We want the lattice parameter c of Al2GaInSbAs3 (P2_1) to come to 11.68 Å, give or take 0.02 Å, and we look for the pressure that does this. Each run is a PW91 calculation in SIESTA. Keep in mind that runs are possible only at 0, 1.5, 3, 4.5 and 6 GPa.

Our first calculation is at 1.5 GPa. It gives 11.86 Å. The current value is too high, and since pressure usually shortens the lattice parameters, we choose 4.5 GPa for the next run. It yields 11.69 Å. Since this lies within the tolerance, we stop here.